We search 15 crystals that contain lead for one with a shear modulus of 24.00 GPa, within 1.00 GPa, and calculate the shear modulus with PET-MAD-S 1.6 in UPET 0.3.1 for one candidate at a time. Earlier calculations give the mean nearest-neighbour distance for each candidate, as the table lists.

| candidate | mean nearest-neighbour distance (Å) |
|---|---|
| Pt5SnPb (P4/mmm) | 2.81 |
| Ge5Pb (I-4m2) | 2.53 |
| Pt5PbSb (P4/mmm) | 2.80 |
| SnPb2TeSe2 (I4/mmm) | 3.08 |
| Ge2Pb2TeSe3 (Cm) | 2.73 |
| CsPbI3 (P4/mbm) | 3.35 |
| Cd2PbP2 (P-4m2) | 2.78 |
| HfSi3Pb2N8 (C2) | 1.81 |
| ScVPb2O6 (Amm2) | 1.95 |
| PtPb2 (fluorite) | 2.93 |
| RbPbIBrCl (Pmmm) | 3.17 |
| TaSi2Ge2PbC2 (P2) | 2.14 |
| BePbAs2 (R3m) | 2.42 |
| Sn3PbF8 (Pm-3m) | 2.52 |
| RbPb2PBr2 (P-6m2) | 3.15 |

The choice follows a trend from earlier results for crystals that contain lead: where the mean nearest-neighbour distance is larger, the shear modulus is mostly lower.

The search begins with Pt5PbSb. Its shear modulus is 31.89 GPa.

The last value lies above the target, so the next candidate needs a larger mean nearest-neighbour distance. We choose SnPb2TeSe2 (3.08 Å), which gives 13.36 GPa.

The linear estimate through the last two points is a mean nearest-neighbour distance of 2.92 Å. The nearest candidate still open is PtPb2, with 2.93 Å. The result is 23.73 GPa.

This crystal meets the criterion, and the search closes.